Finding the biaxial strain in the (001) plane that gives SrCl2 (fluorite) a chosen in-plane stress

Which biaxial strain in the (001) plane gives SrCl2 (fluorite) an in-plane stress of 1.5 GPa, within 0.2 GPa? To find out, we calculate the in-plane stress with PBEsol in the unnamed code at several settings. The choice is restricted to -2, -1, +1 and +2 %, since these are the only settings at which a run can be made.

The search opens with a run at -2 %, which gives -1.8 GPa.
So far the value is too low. Physics gives a clear hint here: more stretching needs more tensile stress. Following that hint, we move to +1 % and obtain 0.8 GPa.
By a straight-line estimate from the two latest runs, we need about +1.8 %. The closest setting is +2 %, which gives 1.5 GPa.
This result lies within the tolerance, which completes the search.

For reference, every run from the steps above is collected in the following table, in the order in which it was made.

```
strain (%)  in-plane stress (GPa)
-2                           -1.8
1                             0.8
2                             1.5
```